**Locating the pressure at which CdSiAsCl (P3m1) reaches a set lattice parameter c**

For CdSiAsCl (P3m1), we look for the pressure at which the lattice parameter c equals 13.445 Å to within 0.020 Å. Each run uses rev-vdW-DF2 in VASP. The available runs cover 0, 2, 4 and 6 GPa and no other settings.

We start at 6 GPa and obtain 13.294 Å. So far the result is too low. It is known that pressure usually shortens the lattice parameters. This points to 4 GPa as the next setting, which yields 13.351 Å. A straight line through the last two runs reaches the target at about 0.7 GPa. The nearest available setting is 0 GPa, which gives 13.654 Å. The straight line through the last two results meets the target at roughly 2.8 GPa. Running at the nearest setting, 2 GPa, gives 13.456 Å. That meets the target of 13.445 Å within the tolerance. The search ends after four runs.